**Pressure as a means of setting the volume per atom of Hg6AsP (P-6m2)**

At which pressure does the volume per atom of Hg6AsP (P-6m2) reach 21.47 Å³, within 0.04 Å³? This was determined by PBE+D3(BJ) calculations in Quantum ESPRESSO. The available settings are limited to 0, 0.5, 1 and 2 GPa.

At 0 GPa, the initial calculation yields 22.25 Å³. So far the value is too high. It is known that pressure lowers the volume per atom. The search therefore continues with 0.5 GPa, and the result is 22.03 Å³.

Fitting a straight line to the two most recent points suggests about 1.77 GPa. The closest setting that can be used is 2 GPa, where the result is 21.47 Å³. This value meets the target within the tolerance, and the search is therefore complete.

The runs described above are listed below in the order in which they were carried out.

```
pressure (GPa)  volume per atom (Å³)
0                              22.25
0.5                            22.03
2                              21.47
```